## Reaching a set lattice parameter a in Si (diamond) by adjusting the share of Si replaced by C

This section searches for the share of Si replaced by C at which Si (diamond) has a lattice parameter a of 3.6144 Å, within 0.0900 Å. The runs use WC in SIESTA 5.4.2. No values are stored for settings other than 0, 37.5, 50, 87.5 and 100 %.

The first run, at 0 %, gives 5.4640 Å. Starting from an end of the range produced a value that was too high, so all remaining candidates lie on one side. Next in line is 37.5 %, with a result of 4.6656 Å. A linear estimate from the previous two runs gives about 87 %. Next comes 87.5 %, the nearest available setting, with 3.8170 Å. Following a straight line through the last two points, the target should be reached near 99 %. At 100 %, the closest available setting, the result is 3.5847 Å. That result is close enough to 3.6144 Å, and the search stops after four runs.